Calculations with PET-OMat-S+D3(BJ) in UPET 0.3.1 were used to find the biaxial strain in the (0001) plane that brought the in-plane stress of Cs2TiF6 (P-3m1) to 0.393 GPa, within 0.080 GPa. We could run the calculations at -1.5, -0.75, +0.75 and +1.5 %, and at no other settings.

The first run, at −0.75 %, gave −0.448 GPa.

Since the value was too low and more stretching needs more tensile stress, the setting was moved to +0.75 %. That run gave 0.370 GPa.

The search ended here, since the result was inside the tolerance. Total: two runs.